W4Se7S (P3m1): determination of the biaxial strain in the (0001) plane that yields a target band gap

The target is a band gap of 0.770 eV for W4Se7S (P3m1), with an accepted deviation of 0.009 eV. The required biaxial strain in the (0001) plane is found from a series of PBE+D3(BJ) calculations in GPAW. Only the settings -2, -1, 0, +1 and +2 % are available for runs.

A first calculation at +1 % yields 0.704 eV.

This value is below the target. Since the direction of the required change cannot be inferred from a single run, a second run is made at 0 %, which gives 0.724 eV.

A linear estimate places the target at about -2.3 %. Since -2 % is the nearest setting available, the next run is made there, with a result of 0.766 eV.

The search therefore ends, the target of 0.770 eV having been reached within the tolerance after three runs.